### Share of Sb replaced by As as a control on the density of AlB4Sb5 (Imm2)

I sought the share of Sb replaced by As at which the density of AlB4Sb5 (Imm2) comes to 5.033 g/cm³ with a tolerance of 0.030 g/cm³, running PBE calculations in VASP 6.6.1 at several settings. The available data are limited to the settings 0, 40, 60, 80 and 100 %.

The run at 100 %, with which I began, gives 4.717 g/cm³.

I began at one end of the range of settings, and the result there was too low. All remaining candidates lie on the opposite side, so the second run uses 60 %. It gives 5.101 g/cm³.

The results at 60 % and 100 % fall on either side of the target. A run at 80 %, between them, gives 4.928 g/cm³.

Since the results for 60 % and 80 % enclose the target of 5.033 g/cm³ and no setting lies between these two, the search cannot go further, although neither result is within the tolerance. A linear estimate puts the target at about 68 %. The best available setting is 60 %, with 5.101 g/cm³.